This exercise looks for a longitudinal speed of sound of 9.34 km/s, within 0.10 km/s, among 13 crystals of space group Amm2. Candidates are run one after the other with PBEsol in the unnamed plane-wave code. The following table gives the mean nearest-neighbour distance of the candidates, taken from earlier calculations.

| candidate | mean nearest-neighbour distance (Å) |
|---|---|
| NiCu2Sn | 2.56 |
| TaW2CN2 | 2.18 |
| Al3NiCuRh | 2.45 |
| In4As3P | 2.59 |
| Ti3Nb3Si4 | 2.50 |
| Ta2NbN3 | 2.21 |
| TiW2CN2 | 2.15 |
| VMnB2 | 1.98 |
| TiTaAl4 | 2.71 |
| Y3BiSe2O4 | 2.42 |
| ZrHf3CN3 | 2.26 |
| Ta2NbCN2 | 2.09 |
| Al4SbAs3 | 2.48 |

Within crystals of space group Amm2, earlier results show that the longitudinal speed of sound is mostly lower when the mean nearest-neighbour distance is larger. Candidates are chosen with this in mind.

For Al4SbAs3, the first candidate, the calculation gives 5.44 km/s. We need a higher value and therefore a smaller mean nearest-neighbour distance. The next candidate, VMnB2 (1.98 Å), yields 9.31 km/s. This crystal meets the target of 9.34 km/s, and the search stops here.